# Searching among point defects in crystals that contain palladium for a chosen defect formation energy

Among 9 point defects in crystals that contain palladium, the task is to identify a crystal whose defect formation energy equals 1.298 eV within 0.050 eV. Each candidate in turn is calculated with PBE in GPAW. The following table collects the maximum shift of a host atom of every candidate, taken from earlier calculations.

| candidate | crystal structure | defect | max. shift of a host atom (Å) |
|---|---|---|---|
| InPd | P4/mmm | In vacancy, +1% biaxial strain in the (001) plane, cell of 31 atoms | 0.17 |
| Cs2PdCl4 | P4/mmm | Cl vacancy, cell of 27 atoms | 0.31 |
| PdSeO3 | – | O vacancy (3-fold site), sheet, cell of 19 atoms | 0.40 |
| V2FePd | P4/mmm | Fe vacancy, cell of 31 atoms | 0.12 |
| LaPd3Se4 | Pm-3n | Pd-on-Se antisite, cell of 32 atoms | 0.10 |
| Pd | fcc | Pd vacancy, cell of 26 atoms | 0.04 |
| LaGa6Pd | P4/mmm | Pd vacancy, cell of 31 atoms | 0.14 |
| Li2InPd | F-43m | Li-on-Pd antisite, cell of 32 atoms | 0.04 |
| PdSe2 | Pa-3 | Pd vacancy, cell of 23 atoms | 0.07 |

For point defects in crystals that contain palladium, it is known from earlier results that the maximum shift of a host atom and the defect formation energy mostly rise together: those with a larger maximum shift of a host atom tend to have a higher defect formation energy. This served as a guide in choosing. The first calculation is made for the O vacancy in PdSeO3 and gives 2.042 eV. This is too high, so a crystal with a smaller maximum shift of a host atom is tried next: the Cl vacancy in Cs2PdCl4, whose maximum shift of a host atom is 0.31 Å. It gives 2.292 eV. For the Cl vacancy in Cs2PdCl4, the value moved away from the target rather than towards it. The maximum shift of a host atom therefore does not determine the outcome on its own, and the search goes on. Since the result lies above the target, the next candidate should have a smaller maximum shift of a host atom. This is the Pd-on-Se antisite in LaPd3Se4, with 0.10 Å, and its calculation gives 1.998 eV. As this is above the target, the next candidate is the Pd vacancy in Pd, whose maximum shift of a host atom of 0.04 Å is smaller. Its calculation yields 1.270 eV. This value meets the target within the tolerance, so this crystal is the one being looked for.